Thickness of a film with (100) faces as a control on the mean nearest-neighbour distance of GaInAs2 (Pmn2_1)

We search for the thickness of a film with (100) faces that brings the mean nearest-neighbour distance of GaInAs2 (Pmn2_1) to 2.481 Å, with a tolerance of 0.002 Å. Each run uses PBEsol in VASP. Only the settings 4.1, 8.3, 12.4 and 16.5 Å are available for runs.

At 16.5 Å, the first calculation yields 2.488 Å. The first result, taken at an end of the range, was too high. This leaves only one direction open. Running with 8.3 Å gives 2.480 Å. The deviation from the target of 2.481 Å is within the tolerance, so no further runs are needed.